### Screening crystals of four elements for a target formation energy

Which of these 12 crystals of four elements has a formation energy of -1.9133 eV/atom, within 0.1000 eV/atom? The formation energy is calculated with PBE in VASP, one candidate at a time. Earlier calculations have already provided the mean nearest-neighbour distance for all candidates. They are:

| candidate | mean nearest-neighbour distance (Å) |
|---|---|
| ZrHfSnO6 (P3m1) | 2.2006 |
| Ca2ZrSnO6 (Amm2) | 2.0756 |
| YScSi2O7 (C2/m) | 1.7401 |
| TiSnAs2Te2 (Imm2) | 2.8165 |
| MnGe4Te3Se2 (I4mm) | 2.7912 |
| Al4W4BiSb3 (Imm2) | 2.7864 |
| Ga2Tl2Te3Se (Fmm2) | 2.7867 |
| SnBiSbS4 (I-4m2) | 2.7756 |
| CaTiTeO2 (P4/mmm) | 2.3437 |
| SrGeCO (P3m1) | 2.1309 |
| Hf2TiNbO8 (P-4m2) | 2.0156 |
| AlGaAsN (I-4m2) | 2.1172 |

For crystals of four elements, earlier results point to a rule: a larger mean nearest-neighbour distance usually means a higher formation energy. That guides the choice of candidates. Starting with SnBiSbS4, we get -0.2410 eV/atom. Since that is too high, we pick CaTiTeO2, whose mean nearest-neighbour distance is smaller at 2.3437 Å. Its result is -1.9340 eV/atom. The search ends with CaTiTeO2, at -1.9340 eV/atom, which meets the target of -1.9133 eV/atom.